Si5SnC6 (Cm): adjusting strain along [001] under uniaxial stress to reach a set minimum direct gap

Runs with PBE in GPAW search for the strain along [001] under uniaxial stress that brings the minimum direct gap of Si5SnC6 (Cm) to 2.28 eV, within 0.01 eV. The available settings are -0.75, 0, +0.75 and +1.5 %, and nothing in between can be run.

Starting at 0 % yields 2.32 eV.
That is too high. One run cannot show which way to go, so a second one follows at +1.5 %. It gives 2.38 eV.
By a linear estimate, the target lies near −1.00 %. The next run uses the nearest setting, −0.75 %, and returns 2.28 eV.
That is within the tolerance of the target, so the search ends.

For reference, the runs in the order they were carried out:

<table>
<tr><th>strain (%)</th><th>minimum direct gap (eV)</th></tr>
<tr><td>0</td><td>2.32</td></tr>
<tr><td>1.5</td><td>2.38</td></tr>
<tr><td>−0.75</td><td>2.28</td></tr>
</table>